Which of 10 crystals that contain tin has a mean nearest-neighbour distance of 2.926 Å, to within 0.040 Å? We calculate the mean nearest-neighbour distance with rev-vdW-DF2 in VASP, one candidate at a time.

The table below lists the mean atomic mass of each candidate, which is already known.

```
candidate   structure  mean atomic mass (u)
W2Sn3Se5S5       P3m1                    85
CdSn3Se4         P4mm                    98
PtSnSe3S         C2/m                    97
CdSnPbTe4         R3m                   136
MgAgAuSn        F-43m                   112
GeSn6C7           R3m                    62
WSnSe2S2        P-6m2                    87
Sn8Se7S            Cm                    96
CdCu2SnO4        P4mm                    53
CdSnF4           R-3m                    51
```

For crystals that contain tin, earlier results suggest that mean atomic mass and mean nearest-neighbour distance mostly rise together. A candidate with a higher mean atomic mass is therefore likely to have a larger mean nearest-neighbour distance, and we choose accordingly. Our first candidate, WSnSe2S2, has a mean nearest-neighbour distance of 2.581 Å. We fall short of the target, so the next candidate is MgAgAuSn, with a higher mean atomic mass of 112 u. Its result is 2.938 Å. The search is finished, since this crystal comes close enough to 2.926 Å. It took two runs.